The question is which biaxial strain in the (110) plane brings the minimum optical phonon frequency of Si (diamond) to 500.48 cm⁻¹, with a tolerance of 1.00 cm⁻¹. It is answered with r2SCAN calculations in VASP. Results can be obtained for -1.5, -0.75, +0.75 and +1.5 %, and for no setting in between or beyond.

The first run, at -1.5 %, gives 525.35 cm⁻¹. The first run used the setting at one end of the range. Its value was too high. Only settings on one side are left, so +0.75 % is next. It gives 509.46 cm⁻¹. The linear estimate from the last two runs is about +2.02 %. The closest setting that can be run is +1.5 %, and it gives 500.83 cm⁻¹. The run at +1.5 % gives 500.83 cm⁻¹, which meets the target of 500.48 cm⁻¹ after three runs.